# Finding the biaxial strain in the (001) plane that gives In2SiGeO7 (Cm) the wanted density

We seek the biaxial strain in the (001) plane at which In2SiGeO7 (Cm) attains a density of 5.23 g/cm³ to within 0.01 g/cm³, determining it through MACE-MPA-0 calculations in MACE 0.3.16. It should be kept in mind that the available settings are limited to -1.5, 0, +1.5 and +3 %.

The opening run is made at +1.5 % and returns 5.09 g/cm³.

The result so far was too low, and since stretching a crystal usually lowers its density, the next run used 0 %, which gave 5.16 g/cm³.

A linear estimate based on the two latest runs gives roughly -1.5 %, and the calculation at the closest available setting, -1.5 %, returns 5.23 g/cm³.

Since this meets the target of 5.23 g/cm³ within the tolerance, the search ended here, having required three runs in all.